The question for CoNi3Si4 (Pm) is at which pressure its density reaches 6.35 g/cm³, within 0.02 g/cm³. We answer it with PBE calculations in VASP 6.6.1. The calculations can only be run at the following settings: 0, 4, 8 and 12 GPa.

At 0 GPa, the starting point, the result is 5.96 g/cm³. As pressure raises the density, and the present value is too low, the search moves towards 8 GPa. With this setting we obtain 6.22 g/cm³.

The linear estimate from the last two runs is about 12.0 GPa. The nearest available setting is 12 GPa, and there the value is 6.34 g/cm³. This agrees with the target within the tolerance, which concludes the search.